Target: a volume per atom of 20.3 Å³ for Ge4TeSeS2 (I-4m2), within 0.1 Å³. Parameter: pressure. Method: MACE-MPA-0 in MACE 0.3.16. Only the settings 0, 2, 4 and 8 GPa can be run.

At 2 GPa, the calculated value is 21.9 Å³. So far the value is too high. It is known that pressure lowers the volume per atom. The next setting is therefore 4 GPa, which gives 21.4 Å³.

The linear estimate is 8.4 GPa. The next run is therefore at 8 GPa, and it gives 20.4 Å³. The deviation from the target is within the tolerance, which ends the search.

A complete list of the runs, in order of execution, follows.

| pressure (GPa) | volume per atom (Å³) |
|---|---|
| 2 | 21.9 |
| 4 | 21.4 |
| 8 | 20.4 |